## Picking one of the crystals that contain barium by its shear modulus

We have 9 crystals that contain barium. We want one with a shear modulus of 69 GPa, give or take 3 GPa. Each candidate is calculated in turn with SevenNet-0 in SevenNet.

Previous calculations already give one property for each candidate. That property is the volume per atom. The table shows it.

```
candidate,volume per atom (Å³)
Ba3Ti2SnO9 (P-3m1),13.632
KBa4Sb3O (I4/mcm),37.310
BaZrTi2O7 (Imma),12.719
Ba3Na2Sr3 (R3m),53.619
Ba3SiS (Pm-3m),40.703
Ba4ZnCdSn2 (R-3m),37.988
Ba2NbInO6 (P4/mmm),15.007
BaSrTa2O6 (Amm2),14.040
BaS (rock salt),33.723
```

We know something from earlier results. In crystals that contain barium, the shear modulus is mostly lower when the volume per atom is larger. The search uses this.

The first candidate is Ba3SiS. Its shear modulus comes out as 13 GPa.

We are below the target. We pick a crystal with a smaller volume per atom. That is Ba2NbInO6, with 15.007 Å³, and it gives 71 GPa.

The target was 69 GPa. This crystal meets it, so the search stops here.